# Finding a target minimum direct gap among crystals that contain oxygen

Among 10 crystals that contain oxygen, which one comes to a minimum direct gap of 6.76 eV, within 0.20 eV? To find out, PBEsol+D3(BJ) calculations are run in Quantum ESPRESSO, one crystal at a time. The crystal structures were relaxed beforehand with r2SCAN, a different method from the one used for these values.

The mean atomic mass of each candidate is already known and is listed below.

```
candidate  structure  mean atomic mass (u)
CaSO4           Cmcm                    23
Ga4CO4        Cmc2_1                    39
La4SeS3O4         Cm                    66
SrPbO3        I4/mcm                    69
ZnI2O6          P2_1                    46
Mg5ZnO6         Cmmm                    24
CaPbO3        I4/mcm                    59
Ba2SnO4       I4/mmm                    65
BaSn2PbO6       Amm2                    68
Si2N2O        Cmc2_1                    20
```

To choose among the candidates, we use what earlier results show for crystals that contain oxygen: a higher mean atomic mass mostly comes with a smaller minimum direct gap.

The search begins with ZnI2O6, whose minimum direct gap is 3.30 eV.

Too low, so a lower mean atomic mass is wanted next. CaSO4, with 23 u, gives 6.63 eV.

The calculation for CaSO4 gives 6.63 eV, which meets the target. This took two runs.